For LuGaAsP (Pmm2), we look for the biaxial strain in the (010) plane that brings the in-plane stress to -0.8 GPa, allowing a tolerance of 0.2 GPa. Each run is a PBEsol calculation in VASP 6.6.1. Only the following settings can be computed: -1.6, -0.8, +0.8 and +1.6 %.

Our starting point is +1.6 %. There the result is 1.8 GPa. We know that more stretching needs more tensile stress. With the current value too high, this points to -0.8 % as the next setting, and the run there gives -0.9 GPa. The result is within the tolerance of the target value, so no further runs are needed. In total the search took two runs. If we interpolate between the runs, the value -0.8 GPa itself lies at about -0.711 %.